The aim is to find the strain along [100] under uniaxial stress at which the Fermi velocity of CoNiSn2 (Pmm2) reaches 2.699 ×10⁵ m/s within 0.030 ×10⁵ m/s. Each run uses PBE in the unnamed code. Only the settings -1.2, 0, +1.2 and +2.4 % are available for calculation.

The first run, at 0 %, gives 3.026 ×10⁵ m/s. The value is too high. The direction is not yet known, so a further run is made at +1.2 %. It yields 2.849 ×10⁵ m/s. A straight line through the last two runs reaches the target at about +2.2 %. The nearest available setting is +2.4 %, which gives 2.710 ×10⁵ m/s. The target is met within the tolerance. The search ends with this run.